# The effective electron mass of crystals that contain germanium and the selection of a candidate

Which of 12 crystals that contain germanium has an effective electron mass of 0.24 mₑ, within 0.01 mₑ, is settled here by calculating the candidates one after another with PBEsol in SIESTA 5.4.2. Values of the band gap, known from earlier calculations, are collected below for all candidates.

| candidate | structure | band gap (eV) |
|---|---|---|
| Si2GeSnO8 | P2 | 2.675 |
| Hf2Si2GeSnN8 | Pm | 1.446 |
| Si2GeSnO8 | Immm | 1.971 |
| Cs4GePb3Br12 | Im-3m | 1.176 |
| GeO2 | P6_422 | 2.910 |
| Ge3Sn3N8 | Pm | 0.681 |
| Hf3Si2GeN8 | Pm | 1.652 |
| ZrSi3Ge2N8 | R-3m | 0.572 |
| GeO2 | P4_12_12 | 2.973 |
| GeSe2 | I-42d | 1.182 |
| Ge2SnCO8 | Cmm2 | 0.645 |
| Si4Ge5Sn | Cm | 0.321 |

For crystals that contain germanium, earlier results indicate that a larger band gap usually comes with a larger effective electron mass. The search uses this as a guide.

The first candidate is Si2GeSnO8 (Immm), with an effective electron mass of 0.30 mₑ. Too high a result points to a smaller band gap, and Hf2Si2GeSnN8, at 1.446 eV, is calculated next, yielding 0.36 mₑ. Moving away from the target, the result for Hf2Si2GeSnN8 runs against the rule of thumb, and band gap evidently is not all that counts. The search goes on. With the value too high, ZrSi3Ge2N8 follows, having a smaller band gap of 0.572 eV. It gives 0.27 mₑ. The result is too high, so the next candidate should have a smaller band gap: Si4Ge5Sn, at 0.321 eV, which gives 0.24 mₑ. Here the tolerance is met, and this crystal is the one that was looked for.